The target is a formation energy of −0.4508 eV/atom, within 0.0500 eV/atom, among 9 crystals of three elements. Each candidate's formation energy is calculated in turn with PBEsol in VASP.

Each candidate's mean atomic mass is known beforehand and listed here.

| candidate | mean atomic mass (u) |
|---|---|
| Co2IrSi6 (P-3m1) | 53.2 |
| Al5Cu4Rh3 (Cmm2) | 58.2 |
| MnSeO4 (Cmcm) | 33.0 |
| VAlS3 (R32) | 34.8 |
| CoPtMo2 (I4/mmm) | 111.5 |
| AgBF4 (Cmcm) | 32.4 |
| SnPbO3 (Amm2) | 74.8 |
| Be2PbS3 (P-3m1) | 53.6 |
| Cd5PbSe6 (P-3m1) | 103.6 |

For crystals of three elements, earlier results show a higher formation energy mostly in those with a higher mean atomic mass. The search follows this. For Al5Cu4Rh3, the first candidate, the result is −0.2300 eV/atom. The result is above the target, so I took Co2IrSi6, with a lower mean atomic mass of 53.2 u. It gives −0.5633 eV/atom. A straight line through the last two results puts the target at a mean atomic mass of about 54.9 u. Of those left, Be2PbS3 comes nearest (53.6 u), and it gives −0.4679 eV/atom. That meets the target of −0.4508 eV/atom, and the search stops after three runs.